# Finding a crystal with a chosen elastic constant C11 among crystals that contain cadmium

Which of 13 crystals that contain cadmium has an elastic constant C11 of 198.8 GPa, to within 6.0 GPa? We calculate the elastic constant C11 for one candidate at a time, using MACE-MPA-0 in MACE 0.3.16. The table below lists, for each candidate, the formation energy obtained in earlier calculations.

```
candidate          formation energy (eV/atom)
RbScCdN2 (P-4m2)                        -0.36
TlCdSbS (R3m)                           -0.16
Cd2AsI (R-3m)                           -0.26
Mn2CdFe4Pb (R-3m)                        0.43
ZnGa4CdO8 (F-43m)                       -1.85
SrCd2SbP (P3m1)                         -0.53
NbAlCd2S6 (R3)                          -0.71
ScAl3Cd2O8 (R-3m)                       -2.65
Cd4SiSnO8 (I-4)                         -1.64
Ca3In3CdPb (R-3m)                       -0.25
Sc2CdSnO6 (P-6m2)                       -2.33
GaCd2AgS4 (I-42m)                       -0.59
NaCdAgSiS4 (I-4)                        -0.67
```

Earlier results for crystals that contain cadmium show that formation energy and elastic constant C11 mostly move in opposite directions, so that a higher formation energy tends to go with a smaller value of elastic constant C11. We use this to guide the choice among the candidates. First we calculate Ca3In3CdPb and obtain an elastic constant C11 of 40.7 GPa. The value lies below the target, so the next candidate should have a lower formation energy. We take Sc2CdSnO6, with -2.33 eV/atom, and obtain 200.4 GPa. With this result the search ends, since the crystal matches the target of 198.8 GPa.